Here is the question. Which of these 10 films with (11-20) faces has an electron affinity of 1.576 eV, within 0.100 eV? We calculate the electron affinity one candidate at a time, with PBE in CP2K. One point on the geometry. The structures come from an earlier relaxation with r2SCAN.

Earlier calculations already give the band gap for each candidate. The table shows them.

```
candidate          crystal structure    film  band gap (eV)
LaYO3(11-20)                   P-3m1   3.8 Å           2.75
GaInSb2(11-20)                   R3m   6.8 Å           0.15
Al3AsPN(11-20)                  P3m1   3.7 Å           1.66
In2AsP(11-20)                    R3m   4.2 Å           1.74
AlGa2Sb3(11-20)                 P3m1   8.8 Å           0.72
Na2PdC2(11-20)                 P-3m1   4.5 Å           1.28
LuYO3(11-20)                    P3m1   5.5 Å           2.19
Cd2HgTeS2(11-20)                P3m1   4.3 Å           2.01
AlGaIn3Sb5(11-20)                R3m   6.8 Å           0.22
MgZnSe2(11-20)                  P3m1  10.4 Å           2.29
```

Here is a rule of thumb for films with (11-20) faces. When the band gap is larger, the electron affinity is mostly smaller. Earlier results support this, and we use it to choose.

1. Take AlGa2Sb3(11-20) first. It gives 3.952 eV.
2. That is too high. So we want a crystal whose band gap is larger. We take LaYO3(11-20), with a band gap of 2.75 eV. It gives 1.476 eV.

This meets 1.576 eV within the tolerance. So the search has found its crystal.